Which strain along [001] under uniaxial stress gives Ti2NiIrSi2 (P2_1/m) a transverse strain of -0.47 %, within 0.05 %? To find out, we ran r2SCAN calculations in the unnamed plane-wave code at several settings. The available settings for this search are -1.5, -0.75, +0.75 and +1.5 %, so the answer has to be taken from these alone.

We begin at -0.75 %, which yields 0.25 %.

With the value too high, the choice of the next setting follows from the fact that a crystal that is stretched in one direction usually shrinks across it. Accordingly, +1.5 % is tried next, and it yields -0.48 %. Since this matches the target of -0.47 % within the tolerance, no further runs are needed.